The question here is which biaxial strain in its plane gives TiClO (single layer) a mean nearest-neighbour distance of 2.1239 Å, within 0.0030 Å. I calculated it with MACE-MPA-0 in MACE. I have -2.4, -1.2, 0, +1.2 and +2.4 % to choose from when setting up runs, and nothing in between.

I started at 0 %, which gives 2.1597 Å. The result so far is too high. Since stretching a crystal usually moves its atoms apart, I moved to −2.4 %, which gives 2.1229 Å. That is close enough to 2.1239 Å, so I ended the search here.